This section follows a search for the biaxial strain in the (100) plane at which the mean nearest-neighbour distance of Sr2TiRuO6 (P4/mmm) equals 2.1216 Å within 0.0010 Å, using r2SCAN in VASP 6.6.1. Runs exist for 0, +1.2, +2.4 and +3.6 % and for no other settings, so the question has to be answered on this grid.

The first run, at +3.6 %, gives 2.1358 Å. As stretching a crystal usually moves its atoms apart, and the present value is too high, the search moves towards +1.2 %. With this setting we obtain 2.1218 Å. This is within the tolerance of the target, so the search ends here.